The aim of this part of the work was to locate the share of Au replaced by Pt for which the density of ScAu (CsCl type) equals 11.21 g/cm³ within a tolerance of 0.05 g/cm³. The calculations were carried out with PBEsol in Quantum ESPRESSO. Since runs are possible only at 0, 33.3, 66.7 and 100 %, the answer is restricted to these values.

The first calculation, at 100 %, gives 11.55 g/cm³. With the first run at the edge of the range giving too high a value, the search could continue in one direction only, and the run at 33.3 % then gave 10.95 g/cm³. A straight line through the last two results reaches the target at about 62 %. The nearest available setting is 66.7 %, which gives 11.24 g/cm³. This is close enough to the target of 11.21 g/cm³ to fall within the tolerance, which ended the search.

The runs described above are summarized in the following table in the sequence in which they were made.

| share replaced (%) | density (g/cm³) |
|---|---|
| 100 | 11.55 |
| 33.3 | 10.95 |
| 66.7 | 11.24 |